# Finding the pressure at which La3ScGe3 (P-6m2) reaches a given density

We want to find the pressure that brings the density of La3ScGe3 (P-6m2) to 6.15 g/cm³, with a tolerance of 0.02 g/cm³, using LDA calculations in VASP. The setting cannot be varied freely here, because results can be obtained at 0, 1.5, 3 and 4.5 GPa and at no other values.

Starting at 0 GPa, we find 6.00 g/cm³. At this stage the value is too low. It is known that pressure raises the density, and so the setting 3 GPa should bring the value closer to the target. The run gives 6.28 g/cm³. A straight line through the last two runs reaches the target at about 1.6 GPa. The nearest available setting is 1.5 GPa, and it gives 6.14 g/cm³. Since this is close enough to the target of 6.15 g/cm³, no further runs are needed.

For reference, every run from this exercise is collected in the following table in the order it was carried out.

```
pressure (GPa)  density (g/cm³)
0                          6.00
3                          6.28
1.5                        6.14
```